**Screening films that contain molybdenum for a given density of states near the Fermi level**

Among 10 films that contain molybdenum, which one comes to a density of states near the Fermi level of 0.44 states/eV per atom, within 0.02 states/eV per atom? To find out, r2SCAN calculations are run in the unnamed code, one crystal at a time. From previous calculations, the mean nearest-neighbour distances of the candidates are:

\begin{tabular}{lrrr}
\hline
candidate & crystal structure & film & mean nearest-neighbour distance (Å) \\
\hline
VMo4Si2Ge(101) & I4/mcm & 10.8 Å & 2.53 \\
WMoN(110) & P2/m & 7.4 Å & 2.10 \\
Ag2Mo9(111) & – & 10 Å, Ag at the surface & 2.64 \\
CoMo2S4(110) & C2/m & 9.2 Å & 2.29 \\
Ti2Mo2CN(100) & I-4m2 & 6.4 Å & 2.01 \\
NbWMo2(010) & Cmm2 & 4.5 Å & 2.56 \\
WMo5(100) & P2/m & 5.4 Å & 2.52 \\
MoSiC2(11-20) & P3m1 & 7.8 Å & 1.89 \\
VMoN2(10-10) & P-3m1 & 9.6 Å & 2.03 \\
W2MoSi5Ge(010) & Cm & 9.1 Å & 2.53 \\
\hline
\end{tabular}

In previous results for films that contain molybdenum, the density of states near the Fermi level is mostly higher when the mean nearest-neighbour distance is larger. That trend guides which candidate to try.

First calculated: Ti2Mo2CN(100), giving 0.72 states/eV per atom. Above the target. Next is MoSiC2(11-20), with a mean nearest-neighbour distance of 1.89 Å, which is smaller. The calculation gives 0.44 states/eV per atom. Since this lies within the tolerance, the search ends with this crystal.